### Finding a crystal with a chosen substitution energy among gold-doped crystals that contain silicon

Here we search among 10 gold-doped crystals that contain silicon for a substitution energy of 0.786 eV. A result within 0.100 eV counts as a match. We calculate the candidates one after another with PBEsol in the unnamed code. The table below lists the change in volume per atom of each candidate, known from earlier calculations.

\begin{tabular}{lrrr}
\hline
candidate & crystal structure & defect & change in volume (\%) \\
\hline
TiPtSi2 & Pm & Au-doped, cell of 32 atoms & 0.665 \\
CdSiP2 & I-42d & Au-doped, cell of 40 atoms & -0.822 \\
Co2PdPtSi4 & Pm & Au-doped, cell of 32 atoms & 2.197 \\
ZnCdSi2As4 & I-4 & Au-doped, cell of 64 atoms & 0.301 \\
ThOs2Si2 & I4/mmm & Au-doped, cell of 25 atoms & 0.651 \\
BaSi2 & Pnma & Au-doped, cell of 48 atoms & -0.234 \\
HfSiO4 & I4\_1/amd & Au-doped, cell of 48 atoms & -0.021 \\
TaIrSi & Pnma & Au-doped, cell of 24 atoms & 0.818 \\
ZnAg2SiO4 & Pc & Au-doped, cell of 32 atoms & 1.524 \\
Co3NiSi8 & Cmmm & Au-doped, cell of 24 atoms & 4.203 \\
\hline
\end{tabular}

Among gold-doped crystals that contain silicon, a larger change in volume per atom mostly goes together with a higher substitution energy, as earlier results show. This gives us a useful hint for choosing the next candidate.

1. Our first choice is Au-doped Co2PdPtSi4, and the calculation gives 1.710 eV.
2. To bring the value down, a crystal with a smaller change in volume per atom is needed. Au-doped ZnAg2SiO4, with a change in volume per atom of 1.524 %, gives 3.973 eV.
3. Here the rule of thumb fails: Au-doped ZnAg2SiO4 takes us away from the target. The change in volume per atom is a useful guide, but not the only thing that counts. We go on to the next step. Since the value exceeds the target, the next candidate should have a smaller change in volume per atom. The calculation for Au-doped ZnCdSi2As4, whose change in volume per atom is 0.301 %, gives 1.077 eV.
4. Joining the last two results with a straight line points to a change in volume per atom near 0.178 %. We choose Au-doped HfSiO4, whose change in volume per atom of −0.021 % is closest, and get 14.161 eV.
5. This is further from the target than before, which the rule of thumb did not predict for Au-doped HfSiO4. Clearly, other things besides the change in volume per atom play a part. We keep searching. Since the value exceeds the target, the next candidate should have a smaller change in volume per atom. The calculation for Au-doped CdSiP2, whose change in volume per atom is −0.822 %, gives 0.761 eV.

This matches the target of 0.786 eV, so this crystal is the one we were looking for. The search took five runs.